We want to find the biaxial strain in the (110) plane that brings the band gap of MgO (rock salt) to 4.82 eV, with a tolerance of 0.02 eV, using PBE calculations in Elk 10.4.9. We start from structures that had already been relaxed with PBEsol. The setting cannot be varied freely here, because results can be obtained at -0.8, 0, +0.8 and +1.6 % and at no other values.

A first calculation at +0.8 % yields 4.59 eV. The value is below the target. Since one run alone does not show the direction, we try +1.6 % next and obtain 4.43 eV.

A linear estimate from the last two points puts the target at roughly -0.35 %, so the next run is at 0 %, the nearest setting we can use. It yields 4.76 eV. Since the last step helped but fell short, we go on to -0.8 %, which gives 4.83 eV. The result lies within the tolerance, and the search for 4.82 eV is complete after four runs.

The following table brings the runs together in the order in which they were made, so the steps of the exercise can be followed at a glance.

```json
[
  {"strain (%)": 0.8, "band gap (eV)": 4.59},
  {"strain (%)": 1.6, "band gap (eV)": 4.43},
  {"strain (%)": 0, "band gap (eV)": 4.76},
  {"strain (%)": -0.8, "band gap (eV)": 4.83}
]
```